**Share of N replaced by P required for a given gap between filled and empty levels in TaNO (P2_1/c)**

Calculations (HSE06, the unnamed code) are used to find at which share of N replaced by P the gap between filled and empty levels of TaNO (P2_1/c) equals 2.28 eV, to within 0.03 eV. No settings other than 0, 4.17, 6.25 and 12.5 % can be run.

The search begins at 12.5 %, which gives 2.17 eV. Since the first run, at the outermost setting, came out too low, the search is confined to the settings on one side of it. The next run, at 4.17 %, gave 2.29 eV. The value is within the tolerance, and the search was stopped here, after two runs.